## As2Te3 (single layer): biaxial strain in its plane required for a given electron affinity

Task: find the biaxial strain in its plane that brings the electron affinity of As2Te3 (single layer) to 4.261 eV (tolerance 0.030 eV). Method: PBE, program: GPAW 26.7.0. Admissible settings: 0, +1.2, +2.4 and +4.8 %. No intermediate values can be computed.

First run: 0 %, result 4.206 eV. The first run lies at a limit of the range, and its result is too low. Only one direction is left. The run at +1.2 % gives 4.358 eV. No setting meets the tolerance. The target 4.261 eV lies between the results for 0 % and +1.2 %, which are neighbours, but neither result is close enough. The closest is 0 %, with 4.206 eV. A straight line between the two results reaches the target at about +0.4 %.